The mean nearest-neighbour distance of Si11Sn (P3m1) as a function of biaxial strain in the (0001) plane

The question here: at what biaxial strain in the (0001) plane does the mean nearest-neighbour distance of Si11Sn (P3m1) reach 2.3618 Å, within 0.0010 Å? We answer it with PET-OMat-S calculations in UPET. Only the settings -2.25, -1.5, -0.75 and 0 % can actually be computed here.

At -1.5 %, the first result is 2.3722 Å. The current value is too high. From physics, stretching a crystal usually moves its atoms apart, so the search moves on to -2.25 %. The result is 2.3622 Å. This is within the tolerance, and no further runs are needed.